I looked for the share of S replaced by Se that brings the mean nearest-neighbour distance of Li2S (antifluorite) to 2.5660 Å, within 0.0100 Å, using WC in SIESTA 5.4.2. Keep in mind that runs are only possible at 0, 25, 50, 75 and 100 %, so the answer has to be one of those settings.

Starting at 75 %, the result is 2.5383 Å. That falls short of the target. To find the direction, the second run is at 25 %, giving 2.4985 Å. That went the wrong way, so the next setting is 100 %, on the opposite side. It comes out at 2.5973 Å. So the search ends without a match. The results for 75 % and 100 % bracket 2.5660 Å, but both are outside the tolerance. The nearest is 75 % at 2.5383 Å, and a linear interpolation suggests the target would be reached at about 87 %.